### Finding the pressure that gives CsCl (CsCl type) a chosen Young's modulus

The question here is which pressure gives CsCl (CsCl type) a Young's modulus of 37 GPa, to within 2 GPa. Calculations with PET-OMAD-S, run in UPET, are used to answer it. The possible settings for a run are limited to 0, 1.5, 3, 4.5 and 6 GPa, so the answer has to be found among these values.

Run 1 is made at 0 GPa. It gives 26 GPa. The starting setting was the most extreme one available, and the value it produced was too low. It follows that the answer must lie among the settings on one side only. The next step therefore takes 1.5 GPa, with the result 36 GPa. The deviation from the target is now within the tolerance. The search therefore ends after two runs.